The search covers 12 films with (0001) faces, looking for a surface energy of 0.4 J/m² within 0.1 J/m². I calculated the surface energy for one candidate at a time, with EAM in LAMMPS. The table below lists the mean nearest-neighbour distance for each candidate, as known from earlier calculations.

```
candidate     crystal structure    film  mean nearest-neighbour distance (Å)
Al3Pt2(0001)              P-3m1  15.7 Å                                 2.57
Re(0001)               P6_3/mmc  11.2 Å                                 2.72
Co(0001)               P6_3/mmc   6.1 Å                                 2.46
TaW3(0001)                 R-3m   4.6 Å                                 2.64
Ag2Au(0001)           CdI2 type  14.5 Å                                 2.85
Fe2Ni(0001)               P-3m1   4.9 Å                                 2.40
Mg(0001)                    hcp   7.7 Å                                 3.14
Ag3Au(0001)            P6_3/mmc   7.2 Å                                 2.83
Pb(0001)                    hcp   8.7 Å                                 3.44
CuAu2(0001)               P-3m1  13.2 Å                                 2.68
Pd2Pt7(0001)              P-31m  13.5 Å                                 2.72
TiTa2(0001)               P-3m1   8.5 Å                                 2.73
```

The choice is guided by earlier results for films with (0001) faces: in those, a larger mean nearest-neighbour distance mostly came with a lower surface energy.

Starting with TaW3(0001), the calculated surface energy is 3.1 J/m².

Too high, so the next choice is a crystal whose mean nearest-neighbour distance is larger. That is Mg(0001), at 3.14 Å, and it comes out at 0.4 J/m².

That is close enough to 0.4 J/m², so the search stops with this crystal.